## Tuning the bulk modulus of Ag (fcc) through the share of Ag replaced by Au

We searched for the share of Ag replaced by Au that gave Ag (fcc) a bulk modulus of 169.47 GPa, within 3.00 GPa. The calculations used r2SCAN+rVV10 in the unnamed code. The available settings were 0, 25, 50, 75 and 100 %. No others could be used.

The first run was at 50 %. It gave 140.53 GPa. The value lay below the target. One run could not tell us which way to move. At 0 %, we got 113.74 GPa. That moved away from the target. So the next run was at 75 %, on the other side. It gave 153.75 GPa. The direction was right and the step too short. So we tried 100 %, further on. The value was 168.00 GPa. This was within the tolerance. The search stopped.